### Finding the biaxial strain in the (001) plane at which ScAlO3 (C2/m) reaches a target maximum zone-centre phonon frequency without LO shift

For ScAlO3 (C2/m), the aim is to find the biaxial strain in the (001) plane at which the maximum zone-centre phonon frequency without LO shift comes to 769.32 cm⁻¹, within 0.50 cm⁻¹, using PBEsol calculations in VASP. Within this work, runs are possible at -1.6, -0.8, 0, +0.8 and +1.6 % and at no other settings.

First, 0 % is tried, giving 772.10 cm⁻¹. One run does not reveal in which direction a lower value lies, so a second run is made at +0.8 %. The result is 769.01 cm⁻¹.

With this value inside the tolerance, the search is complete after two runs. Interpolating between the runs gives about +0.720 % as the setting for exactly 769.32 cm⁻¹.